The question is which biaxial strain in the (010) plane brings the volume per atom of MnFe5 (P2/m) to 10.670 Å³, within 0.010 Å³. Calculations with PBEsol in the unnamed code answer it. Runs are available only at -1, -0.5, 0, +0.5 and +1 %.

Run 1 at 0 % yields 10.777 Å³.
The result so far is too high, and stretching a crystal usually gives it more volume. This points to -1 %, which gives 10.636 Å³.
Since the target falls between the results at -1 % and 0 %, the next run is at -0.5 %. It gives 10.707 Å³.
No setting meets the tolerance. The target 10.670 Å³ lies between the results of the neighbouring settings -1 % and -0.5 %, but neither is close enough. The closest is -1 %, at 10.636 Å³. Linear interpolation between the two reaches the target at about -0.76 %.